# Matching a wanted minimum direct gap among crystals that contain silicon

To find a minimum direct gap of 5.085 eV, within 0.200 eV, among 11 crystals that contain silicon, we calculate the minimum direct gap of single candidates in turn, with SCAN in VASP 6.6.1. For each candidate, the table lists the mean nearest-neighbour distance from earlier calculations.

| candidate | structure | mean nearest-neighbour distance (Å) |
|---|---|---|
| Si3N4 | P6_3/m | 1.729 |
| TiSiO4 | F-43m | 1.646 |
| MgSiN2 | R3m | 1.776 |
| SiGe | R-3m | 2.392 |
| Si5GeSn2 | Cmm2 | 2.438 |
| TiSiC2 | P3m1 | 1.913 |
| KGaSiO4 | P6_3 | 1.834 |
| SnSiO4 | F-43m | 1.655 |
| Si6GeSn5 | Cm | 2.463 |
| Si3GeSnC3 | C2 | 1.987 |
| SiO2 | P6_222 | 1.606 |

To choose the next candidate, we use a trend seen in earlier results for crystals that contain silicon: where the mean nearest-neighbour distance is larger, the minimum direct gap is mostly smaller.

1. We begin with Si3GeSnC3, for which the calculation gives 0.653 eV.
2. We fall short of the target, so the next candidate is SiO2, with a smaller mean nearest-neighbour distance of 1.606 Å. Its result is 6.427 eV.
3. Joining the last two results by a straight line, we expect the target at a mean nearest-neighbour distance near 1.695 Å. The closest remaining candidate is Si3N4 (1.729 Å), which gives 5.192 eV.

That is close enough to the target of 5.085 eV, so this crystal is our answer.